# Finding a chosen maximum zone-centre phonon frequency without LO shift among crystals that contain lead

The target is a maximum zone-centre phonon frequency without LO shift of 319 cm⁻¹, within 20 cm⁻¹. There are 11 crystals that contain lead to choose from. Candidates are calculated one by one, using HSE06 in the unnamed code. The mean nearest-neighbour distance of every candidate is known from earlier calculations. Here they are.

| candidate | structure | mean nearest-neighbour distance (Å) |
|---|---|---|
| PtPb2 | fluorite | 2.92 |
| PbS | rock salt | 2.98 |
| CdPbS2 | P4/mmm | 2.86 |
| SrPb3O4 | I4mm | 2.31 |
| SnPb3O4 | I4mm | 2.24 |
| SiPb2O4 | I4/mmm | 2.02 |
| PbSe | rock salt | 3.09 |
| BaPb3O4 | I4mm | 2.32 |
| V6SnPb | Pm-3 | 2.52 |
| PbTe | rock salt | 3.26 |
| CaPbO3 | R-3 | 2.17 |

The choice is guided by earlier results. In crystals that contain lead, the mean nearest-neighbour distance and the maximum zone-centre phonon frequency without LO shift mostly move in opposite directions. A larger mean nearest-neighbour distance points to a lower maximum zone-centre phonon frequency without LO shift.

1. First comes PtPb2. Its result is 102 cm⁻¹.
2. This lies below the target. A smaller mean nearest-neighbour distance should help. V6SnPb is taken next, with a mean nearest-neighbour distance of 2.52 Å. The result is 265 cm⁻¹.
3. Draw a straight line through the last two results. It reaches the target near a mean nearest-neighbour distance of 2.39 Å. The closest remaining candidate is BaPb3O4, with 2.32 Å. Its result is 483 cm⁻¹.

The search ends here without a match. The results so far and the guiding rule place the wanted mean nearest-neighbour distance between 2.32 Å and 2.52 Å. No untried candidate falls in that range. The closest result came from V6SnPb, with 265 cm⁻¹.